Here the volume per atom of Ta2O5 (C2/c) should come out at 12.17 Å³, within 0.01 Å³. The unknown is the biaxial strain in the (001) plane. We search for it with PBEsol runs in Quantum ESPRESSO 7.5. Bear in mind that the runs are limited to 0, +0.5, +1 and +1.5 %.

To begin, we take 0 %. This yields 11.95 Å³. The result so far is too low. Physics gives a guide here: stretching a crystal usually gives it more volume. Following it, we choose +1 % and obtain 12.10 Å³.

A straight line through the last two runs reaches the target at about +1.47 %. The nearest setting available is +1.5 %. It gives 12.17 Å³. The target is met, so the search finishes.